The task: find the share of N replaced by P at which YSc3In2N6 (C2/m) has a density of 4.71 g/cm³, within 0.03 g/cm³. We use PBEsol in GPAW for each run. Pick from 0, 33.3, 50, 83.3 and 100 %. Those are the only settings we can run.

First run: at 100 %, we get 4.47 g/cm³. The first run sat at one end of the settings, and the value was too low. There is nowhere to go but the other way. So the next run uses 83.3 %, which gives 4.63 g/cm³. The value moved toward the target, but not all the way. The next setting is 33.3 %, further on. There we get 5.32 g/cm³. Between 33.3 % and 83.3 % the value crosses the target. We run at 50 % in that range and get 4.71 g/cm³. The search ends here, after four runs, since this result meets the target within the tolerance.